With PBE in VASP, 9 films with (100) faces are calculated one at a time until an ionisation energy within 0.1 eV of 3.0 eV is found. The band gap of each candidate is known from earlier calculations and is listed below.

```json
[
  {"candidate": "Al3Ga2Sb4As(100)", "crystal structure": "Imm2", "film": "4.3 Å", "band gap (eV)": 0.81},
  {"candidate": "Cd4HgTe5(100)", "crystal structure": "Imm2", "film": "4.7 Å", "band gap (eV)": 1.75},
  {"candidate": "CsNa2BO3(100)", "crystal structure": "–", "film": "9 Å, O at the surface", "band gap (eV)": 1.65},
  {"candidate": "GaInAsP(100)", "crystal structure": "Pmn2_1", "film": "4.1 Å", "band gap (eV)": 1.73},
  {"candidate": "LiAgF2(100)", "crystal structure": "Pmn2_1", "film": "4.7 Å", "band gap (eV)": 1.73},
  {"candidate": "YScN2(100)", "crystal structure": "P4/nmm", "film": "10.1 Å", "band gap (eV)": 0.58},
  {"candidate": "LaLuS3(100)", "crystal structure": "P2_1/m", "film": "13.7 Å", "band gap (eV)": 2.19},
  {"candidate": "In2AsP(100)", "crystal structure": "Pmn2_1", "film": "6.4 Å", "band gap (eV)": 0.64},
  {"candidate": "TiO2(100)", "crystal structure": "P4_2/mnm", "film": "9.3 Å", "band gap (eV)": 2.40}
]
```

The choice is guided by earlier results for films with (100) faces: in most of them, a larger band gap is accompanied by a higher ionisation energy.

First to be calculated is TiO2(100), with 7.7 eV. The result exceeds the target. The next candidate therefore has a smaller band gap: YScN2(100) (0.58 eV), which gives 3.0 eV. This is the crystal that was sought, and the search ends.